Search over strain along [001] under uniaxial stress for a set volume per atom of MnNiSb (half-Heusler)

MnNiSb (half-Heusler): which strain along [001] under uniaxial stress gives a volume per atom of 17.382 Å³, to within 0.009 Å³? Calculations with CHGNet 0.3.0 in the chgnet package should answer this. The available settings are -1.2, 0, +1.2 and +2.4 %. No runs are possible between or beyond them.

At 0 % the result is 17.309 Å³. The result is too low, and stretching a crystal usually gives it more volume. Moved to +2.4 % accordingly, which gives 17.445 Å³. From a linear estimate the target lies at about +1.3 %. The run at +1.2 %, as near as is available, gives 17.378 Å³. Inside the tolerance, so search finished. Total: three runs.